Selection of a crystal with a given minimum direct gap from crystals of space group Cm

This page records a search among 13 crystals of space group Cm for a minimum direct gap of 1.521 eV, within 0.100 eV. Each candidate is calculated in turn with LDA in SIESTA 5.4.2.

Values of mean nearest-neighbour distance, known for each candidate from previous calculations, are summarised in the following table.

```
candidate	mean nearest-neighbour distance (Å)
ZrTiO4	1.902
Ga3Se2S	2.388
CdZnS2	2.358
Ga2In2TeSe3	2.534
WSeS	2.437
Cd4TeSe2S	2.577
MgZn3Se2S2	2.371
Cd4TeS3	2.543
Al2Ga2InN5	1.909
CdPbSe2	2.860
GaAlN2	1.894
MgCd3Se2S2	2.497
Ga3In3Se4S2	2.470
```

Among crystals of space group Cm, a larger mean nearest-neighbour distance has mostly been found together with a smaller minimum direct gap in earlier results. The choice of the next candidate was guided by this. First, Al2Ga2InN5 is tried, giving 2.013 eV. Since the value is too high, a larger mean nearest-neighbour distance is looked for. CdZnS2 (2.358 Å) is chosen and gives 1.567 eV. The target of 1.521 eV is met within the tolerance, so this crystal is the one that was looked for.